**Screen of crystals of three elements by density**

The target is a density of 6.03 g/cm³, with a tolerance of 0.30 g/cm³, among 12 crystals of three elements. Each candidate is calculated in turn with PBEsol in VASP 6.6.1.

Below, each candidate is shown with its mean atomic mass, which is available in advance.

```
candidate          mean atomic mass (u)
LiSnPb2 (Heusler)                135.01
Al2CoNi (P3m1)                    42.90
HfInRh2 (Heusler)                124.78
Al2BiP (R3m)                      73.48
Na3SbO4 (I-43m)                   31.84
Cu4I3Br (P-43m)                   89.35
TiSiS4 (Cmmm)                     34.03
SiGe3O8 (Immm)                    31.16
Al3In2As5 (R3m)                   68.52
ZrTa2N3 (P-3m1)                   82.52
Ni2P2O7 (P2_1/c)                  26.48
SmFe2Pb2 (I4/mmm)                135.29
```

The choice of candidates follows a pattern seen in earlier results for crystals of three elements: a higher mean atomic mass mostly comes with a higher density.

1. For ZrTa2N3, the first candidate, the result is 12.59 g/cm³.
2. With the result too high, SiGe3O8 follows, having a lower mean atomic mass of 31.16 u. It gives 5.74 g/cm³.

With this result, the search has found its crystal.